**Finding the pressure that gives NbN (NiAs type) a chosen Fermi velocity**

The question is which pressure brings the Fermi velocity of NbN (NiAs type) to 4.976 ×10⁵ m/s, within 0.020 ×10⁵ m/s. Runs with vdW-DF-cx in SIESTA are used to find it. Each calculation must use one of the settings 0, 5, 10, 15 and 20 GPa. Settings outside this list are not available.

The first run, at 0 GPa, gives 4.587 ×10⁵ m/s. The first run was made at an extreme setting. Its result was too low. This left only the settings on one side as candidates. The next choice was 10 GPa, which gave 4.787 ×10⁵ m/s. Following a straight line through the two latest results, the target should lie near 19.4 GPa. The run is made at 20 GPa and yields 4.981 ×10⁵ m/s. The target was 4.976 ×10⁵ m/s, and this result lies within the tolerance. The search therefore ends.